The question considered is which pressure brings the volume per atom of Ca2TiSnO6 (P4/mmm) to 11.778 Å³, with a tolerance of 0.040 Å³. It is answered by rigid-ion Morse calculations in LAMMPS. The search is restricted to the computed settings, namely 0, 3, 6, 9 and 12 GPa.

The search begins at 0 GPa, where the result is 12.187 Å³. As pressure lowers the volume per atom, and the value obtained so far was too high, the search continued with 3 GPa. The result was 11.978 Å³. A linear estimate from the last two results places the target near 5.9 GPa. The closest setting, 6 GPa, gives 11.788 Å³. This value lies within the tolerance of the target, and the search stops after three runs.